### Tuning the band gap of GaAlN2 (Cm) by share of Ga replaced by In

Which share of Ga replaced by In gives GaAlN2 (Cm) a band gap of 1.9 eV, within 0.1 eV? Runs with PBE in Quantum ESPRESSO settle it. The available settings are 0, 25, 50, 75 and 100 %, and no others.

The first run, at 75 %, gives 1.4 eV.

Since one run cannot tell which way raises the value, the next run is at 25 %, giving 2.2 eV.

From a straight line through the last two points, the target lies at about 44 %. At 50 %, the nearest available setting, the run gives 1.8 eV.

That meets the target 1.9 eV within the tolerance. Search complete after three runs.